**Which pressure gives HfTiO4 (I-4m2) the desired density**

Target: a density of 6.57 g/cm³ for HfTiO4 (I-4m2), within 0.02 g/cm³. Setting: pressure. Method: PBE+U in SIESTA 5.4.2. Calculations are available only at 0, 5, 10 and 15 GPa.

The search begins at 0 GPa, with a result of 6.08 g/cm³. Because pressure raises the density, a result that is too low points to 10 GPa. That setting gives 6.42 g/cm³. Drawing a straight line through the last two results points to about 14.4 GPa. At the nearest setting, 15 GPa, the result is 6.57 g/cm³. The tolerance is met, and the search ends here.